Suppose we want the effective hole mass of Ta3NbO10 (Pmm2) to be 1.776 mₑ, give or take 0.005 mₑ. What biaxial strain in the (100) plane is needed? Calculations with PBEsol, using SIESTA 5.4.2, will tell us. Each calculation has to use one of the settings listed here: -1, 0, +1 and +2 %.

Our first calculation is at 0 %. The result is 1.795 mₑ.

This is above the target. To see which way to move, we need a second run, so we try -1 % and get 1.775 mₑ. That falls within the tolerance, and the search is complete.